We search 11 crystals that contain indium for one with a band gap of 0.59 eV, within 0.08 eV. Each candidate is calculated in turn with HSE03 in the unnamed plane-wave code. The structures used here come from an earlier relaxation with PBEsol. Each candidate's mean atomic mass is available in advance, as listed below.

<table>
<tr><th>candidate</th><th>structure</th><th>mean atomic mass (u)</th></tr>
<tr><td>Sc4InN5</td><td>I4/m</td><td>36</td></tr>
<tr><td>Sc2AlIn2N5</td><td>R3m</td><td>42</td></tr>
<tr><td>GaIn3As2P2</td><td>P-4m2</td><td>78</td></tr>
<tr><td>GaInAsN</td><td>R3m</td><td>68</td></tr>
<tr><td>In5As3P2</td><td>R3m</td><td>86</td></tr>
<tr><td>Al3GaIn2As6</td><td>C2</td><td>69</td></tr>
<tr><td>Sc2AlInN4</td><td>R-3m</td><td>36</td></tr>
<tr><td>Ga3InAs4</td><td>P3m1</td><td>78</td></tr>
<tr><td>Ga2InAs3</td><td>I-4m2</td><td>80</td></tr>
<tr><td>InAs</td><td>wurtzite</td><td>95</td></tr>
<tr><td>Al4GaIn7N12</td><td>P3m1</td><td>48</td></tr>
</table>

For crystals that contain indium, earlier results suggest that as the mean atomic mass rises, the band gap tends to fall. That helps in choosing which candidate to try.

The search begins with GaIn3As2P2. Its calculated band gap is 0.89 eV. This is too high, so we go to a crystal with a higher mean atomic mass: In5As3P2, whose mean atomic mass is 86 u. It gives 0.60 eV. This crystal is the one we were looking for.